Calculations with r2SCAN+D3(BJ) in GPAW serve to determine the biaxial strain in the (0001) plane at which CdPSe3 (R-3) reaches a band gap of 1.426 eV, within 0.020 eV. Calculations can be carried out only at the following settings: -2, -1, 0, +1 and +2 %.

A first run at 0 % yields 1.653 eV.

This is too high, and one run does not show which way to go, so a second run is made at -1 %. It gives 1.761 eV.

Using a straight line through the last two runs, the estimate is about +2.1 %. The nearest setting, +2 %, yields 1.430 eV.

That result lies within the tolerance, so the search stops here after three runs.

For reference, the complete set of runs is collected here in the order they were made.

```
strain (%)  band gap (eV)
0                   1.653
-1                  1.761
2                   1.430
```